### Picking a crystal by its minimum direct gap: a look at crystals that contain selenium

Among 14 crystals that contain selenium, we calculate the minimum direct gap of one candidate at a time with LDA in FLEUR, looking for one within 0.070 eV of 1.329 eV. The structures themselves were not relaxed in these calculations. That step had been done earlier with r2SCAN.

What we already know is the mean atomic mass of each crystal:

| candidate | structure | mean atomic mass (u) |
|---|---|---|
| Ge3TeSeS | P3m1 | 76.09 |
| Y2Se3 | R-3c | 82.95 |
| Ge4Te3Se | C2/m | 94.04 |
| La2Se3 | P-3m1 | 102.95 |
| Pb3TeSe2 | C2/c | 151.19 |
| InBi3Te5Se | Cm | 145.87 |
| AlGaSe5 | I-4 | 70.22 |
| K2SeBr6 | Fm-3m | 70.73 |
| TlAg3Se2 | C2/m | 114.32 |
| Pb4Te2SeS | C2/m | 149.38 |
| SrAg2Se2 | P-3m1 | 92.26 |
| MgSe | wurtzite | 51.64 |
| Bi2SeO2 | I4/mmm | 105.79 |
| SnSeS | Cc | 76.58 |

Earlier results for crystals that contain selenium offer a useful guide: those with a higher mean atomic mass mostly have a smaller minimum direct gap.

We start with TlAg3Se2, which comes out at 0.334 eV. The result is below the target, so we turn to a crystal with a lower mean atomic mass, namely AlGaSe5 (70.22 u), which gives 1.659 eV. A linear estimate from the last two results points to a mean atomic mass near 81.20 u. Of those still untested, Y2Se3 is closest at 82.95 u, and it comes out at 2.070 eV. The result for Y2Se3 moved away from the target, against the rule of thumb, so the mean atomic mass is not all that counts. The search goes on. To come down, the next choice is Bi2SeO2, whose mean atomic mass of 105.79 u is higher. It gives 1.309 eV. This crystal fits the target of 1.329 eV, and the search ends here.